BaCl2 (Pnma): finding the biaxial strain in the (100) plane that gives the wanted band gap

We want the band gap of BaCl2 (Pnma) to be 4.902 eV, give or take 0.008 eV. The setting we change is the biaxial strain in the (100) plane. Each run is a PBEsol calculation in Quantum ESPRESSO. Keep the available settings in mind. They are -0.75, 0, +0.75 and +1.5 %, and nothing in between.

First run: at 0 %, we get 4.881 eV. That is too low. One run does not tell us which way to go, so we try a second setting, +1.5 %. It gives 4.960 eV. A straight line through the last two points meets the target at roughly +0.40 %. So we try +0.75 % next. The result is 4.919 eV. The target of 4.902 eV is bracketed by 0 % and +0.75 %, which are neighbouring settings. Both results still fall outside the tolerance. We report +0.75 % as the closest, with 4.919 eV. If we draw a straight line between the two results, the target sits at about +0.41 %.

For reference, the table collects every run described so far. They appear in the order they were made.

```
strain (%)	band gap (eV)
0	4.881
1.5	4.960
0.75	4.919
```